This part searches for a value of the number of layers that brings the ionisation energy of InCuTe2 (P-4m2) to 4.943 eV. Results within 0.020 eV count as a match. The method is HSE06, and the program is VASP. A relaxation with PBE+D3(BJ) was done first. The calculations here use the resulting structures. Results can be computed for 1, 2, 3 and 5 layers, but not for any other setting.

The first run, at 3 layers, gives 4.840 eV. This is too low. One result is not enough to tell which way to change the setting. I therefore tried 5 layers, which gives 4.779 eV.

The last step was in the wrong direction. The search turns around. The run at 2 layers gives 4.934 eV. The result matches 4.943 eV within the tolerance. So the search stops after three runs.